## Tuning the band gap of Li3PO4 (Pnma) by biaxial strain in the (001) plane

Runs with PBEsol+D3 in SIESTA search for the biaxial strain in the (001) plane that brings the band gap of Li3PO4 (Pnma) to 5.990 eV, within 0.010 eV. These calculations used structures already relaxed with PBEsol. The available settings are -3, -2, -1 and 0 %, and nothing in between can be run.

Run one: 0 %, giving 5.825 eV. Run one took an extreme setting and fell short. Settings on one side are all that is left. Trying -2 % gives 5.961 eV. Going the same way, the search continues at -3 %. Result: 6.021 eV. With -3 % and -2 % adjacent and the target of 5.990 eV between their results, the search can go no further. Each misses the tolerance. The closer one is -2 %, giving 5.961 eV. A line through both results meets the target at about -2.5 %.